Calculations with r2SCAN+D3(BJ) in GPAW were run for WMoSe4 (P-6m2) to find the biaxial strain in the (0001) plane giving a density of 7.929 g/cm³, within 0.020 g/cm³. Runs were limited to -1, 0, +1 and +2 %, and the answer was sought among these settings only.

Starting at 0 %, the calculation returned 8.068 g/cm³. So far the value had been too high. It is established that stretching a crystal usually lowers its density, so +1 % was chosen for the next run, and it gave 7.940 g/cm³. This was close enough to the target, and we stopped the search at that point.